At which pressure does the lattice parameter c of LaBO3 (Pnma) reach 8.161 Å, within 0.003 Å? This is answered with PBEsol calculations in the unnamed code. The accessible settings are limited to 0, 1.5, 3 and 6 GPa, and no intermediate values can be run.

At 0 GPa, the first run gives 8.213 Å.

So far the result is too high, and pressure usually shortens the lattice parameters. This points to 1.5 GPa as the next setting, which yields 8.194 Å.

Next, a linear estimate through the last two runs gives about 4.1 GPa, so the run is made at 3 GPa, the nearest available. It gives 8.179 Å.

Drawing a straight line through the last two results points to about 4.8 GPa. At 6 GPa, the nearest setting available, the result is 8.161 Å.

The search is complete, since this value is within the tolerance.